Among 13 crystals that contain tellurium, we want one whose minimum direct gap is 0.92 eV, within 0.07 eV. The minimum direct gap comes from LDA calculations in SIESTA, one crystal at a time.

For each candidate, the formation energy is known from earlier work. Here are the values.

| candidate | formation energy (eV/atom) |
|---|---|
| Zn6Te5Se (P31m) | −0.287 |
| Mg2TeS (I-42d) | −1.197 |
| Ca4Te3Se (Pm-3m) | −1.845 |
| Ge4Te3Se (C2/m) | −0.151 |
| Zn2Cd4Te3Se3 (P3m1) | −0.328 |
| LiYTe2 (R-3m) | −1.373 |
| Al4TeSeS2 (P3m1) | −0.704 |
| Li5InTeN2 (P4/mmm) | −0.614 |
| MgPbTeSe (R3m) | −0.760 |
| Cd3Te2Se (Imm2) | −0.371 |
| Zn3Cd3Te5Se (P3m1) | −0.271 |
| BeCd2HgTe4 (Pmm2) | −0.193 |
| Zn5TeSe4 (I-4m2) | −0.489 |

Earlier results for crystals that contain tellurium show a pattern. Those with a higher formation energy mostly have a smaller minimum direct gap. This guides our choice. We start with Ca4Te3Se. Its minimum direct gap comes out as 1.47 eV. The result is too high, so we go to a higher formation energy. The next candidate is LiYTe2 (formation energy −1.373 eV/atom). We get 1.89 eV. The rule of thumb fails for LiYTe2. Its result moved away from the target. So the formation energy alone does not decide it. We go on. Being too high, this led us to a candidate with a higher formation energy, namely Li5InTeN2 (−0.614 eV/atom), for which the calculation gives 0.97 eV. This value is close enough to 0.92 eV. We have found our crystal.